Using LDA calculations in VASP, one crystal at a time, we look among 10 crystals of space group Fm-3m for an effective electron mass of 0.29 mₑ, within 0.03 mₑ.

The minimum direct gap of every candidate is already known from earlier calculations, and the values are collected in the following table.

| candidate | minimum direct gap (eV) |
|---|---|
| Li6ZnCl8 | 4.3 |
| Li6CdCl8 | 4.0 |
| Na3Sb | 0.6 |
| K3Sb | 1.0 |
| Li3Sb | 2.7 |
| MgWPb2O6 | 2.6 |
| BaCaHf2O6 | 3.5 |
| Mg2ScTaO6 | 1.1 |
| BaCaZr2O6 | 3.2 |
| Cs2NaBiF6 | 5.2 |

Earlier results for crystals of space group Fm-3m show that those with a larger minimum direct gap mostly have a larger effective electron mass, and we use this to guide the choice among the candidates. First we calculate Li3Sb and obtain an effective electron mass of 0.37 mₑ. The value lies above the target, so the next candidate should have a smaller minimum direct gap. We take MgWPb2O6, with 2.6 eV, and obtain 0.91 mₑ. This time the rule of thumb fails: MgWPb2O6 lies further from the target than before, so the minimum direct gap cannot be all that counts. The search continues. Since the result is too high, we choose Na3Sb, whose minimum direct gap of 0.6 eV is smaller. The calculation gives 0.06 mₑ. If the last two results are joined by a straight line, the target falls at a minimum direct gap of about 1.1 eV. The remaining candidate closest to this is Mg2ScTaO6, with 1.1 eV, and we find 0.27 mₑ. This is the crystal we were looking for, and it took four runs to find it.